Picking one of the crystals that contain oxygen by its mean nearest-neighbour distance

We look for a mean nearest-neighbour distance of 1.894 Å, within 0.040 Å, among 12 crystals that contain oxygen. Each candidate is calculated in turn with PBE in CP2K. Each candidate's mean atomic mass is known beforehand:

| candidate | mean atomic mass (u) |
|---|---|
| ZrHfO4 (C2) | 55.62 |
| Na2HgGeO4 (Pmm2) | 47.90 |
| TiV3O6 (R3m) | 29.67 |
| YScAl2O6 (P-3m1) | 28.38 |
| SrO (rock salt) | 51.81 |
| CaSO4 (F-43m) | 22.69 |
| BaPbO2 (P4/mmm) | 94.13 |
| IrO2 (rutile) | 74.74 |
| Ba3Ge2B6O16 (P-1) | 32.52 |
| NaLaO2 (I4_1/amd) | 48.47 |
| Sr2TiPbO6 (I4/m) | 52.63 |
| WMoO6 (Fm-3m) | 46.97 |

To choose among the candidates, we use what earlier results show for crystals that contain oxygen: a higher mean atomic mass mostly comes with a larger mean nearest-neighbour distance.

For Sr2TiPbO6, the first candidate, the result is 2.127 Å. Above the target. Next is Ba3Ge2B6O16, with a mean atomic mass of 32.52 u, which is lower. The calculation gives 1.618 Å. From the last two results, a straight line meets the target at a mean atomic mass of roughly 43.42 u. Among those left, WMoO6 is nearest with 46.97 u, and its result is 1.905 Å. The result is within the tolerance. This is the crystal we were searching for.